### Biaxial strain in the (0001) plane as a route to a target band gap in ZnBeS2 (P3m1)

Calculations with PBEsol in VASP 6.6.1 are used to find at which biaxial strain in the (0001) plane the band gap of ZnBeS2 (P3m1) comes to 2.63 eV, within 0.02 eV. Runs could be performed at -3, -1.5, 0, +1.5 and +3 % and at no other settings.

At 0 %, the first run yields 2.95 eV.

Too high as it stands, the result leaves the direction open, so the next run is placed at -3 %. It gives 2.63 eV. That result is within the tolerance, and no further runs were needed.